At what strain along [0001] under uniaxial stress does CsSbP2O8 (P-3) reach a volume per atom of 15.534 Å³, to within 0.020 Å³? Calculations with PBEsol in VASP answer this. Any answer must be taken from the settings that can actually be run, which are -1.6, -0.8, 0, +0.8 and +1.6 %.

We start at -0.8 %, which gives 15.568 Å³.

So far the result is too high, and we know that stretching a crystal usually gives it more volume. That points to -1.6 % as the next setting. It gives 15.487 Å³.

Since -1.6 % and -0.8 % are next to each other among the settings and the target of 15.534 Å³ lies between their results, there is nothing further to try. Neither is within the tolerance. The nearer result is 15.568 Å³, for -0.8 %, and a straight line between the two reaches the target at about -1.14 %.